## Searching crystals that contain ruthenium for a target density

Among 12 crystals that contain ruthenium, we want the one whose density lies within 0.200 g/cm³ of 7.324 g/cm³. We calculate the density for one candidate at a time with PBE, using GPAW 26.7.0.

The mean atomic mass is already known for every candidate and is listed below.

| candidate | mean atomic mass (u) |
|---|---|
| LiZn2Ru (Heusler) | 59.7 |
| LaPdRuSn2 (I-4m2) | 116.8 |
| LiRu2W (Heusler) | 98.2 |
| HfRuN2 (P-3m1) | 76.9 |
| La3Ru8B6 (Fmmm) | 75.9 |
| AlCu2Ru (F-43m) | 63.8 |
| Ba2TaRuO6 (Fm-3m) | 65.3 |
| Al2CoRu (P4/mmm) | 53.5 |
| Al2RhRu (P2/m) | 64.5 |
| BaRuO3 (cubic perovskite) | 57.3 |
| NiCuRu (P3m1) | 74.4 |
| RuWO4 (Cmmm) | 58.2 |

We rely on a trend seen earlier for crystals that contain ruthenium: where the mean atomic mass is higher, the density is mostly higher as well. This helps decide which candidate comes next.

We start with La3Ru8B6. It gives 8.894 g/cm³. That is above the target, so the next candidate should have a lower mean atomic mass: BaRuO3, whose mean atomic mass is 57.3 u. It gives 7.188 g/cm³. This crystal falls within the tolerance of the target, so the search ends with it.